Adjusting the biaxial strain in the (010) plane to reach a target volume per atom in Sc3AlGaN5 (Imm2)

In this example, the biaxial strain in the (010) plane is sought at which the volume per atom of Sc3AlGaN5 (Imm2) reaches 10.75 Å³, within 0.02 Å³. The question is answered by calculations with PBE in Quantum ESPRESSO 7.5. For this question, the settings at which runs can be carried out are 0, +0.75, +1.5 and +2.25 %, and no others.

First, the calculation is run at 0 %, giving 10.56 Å³. The result obtained so far is too low. This can be corrected by using the fact that stretching a crystal usually gives it more volume. On that basis +1.5 % is chosen, giving 10.76 Å³. The result is close enough to the target, 10.75 Å³, and no further runs are needed. In total, two runs were made.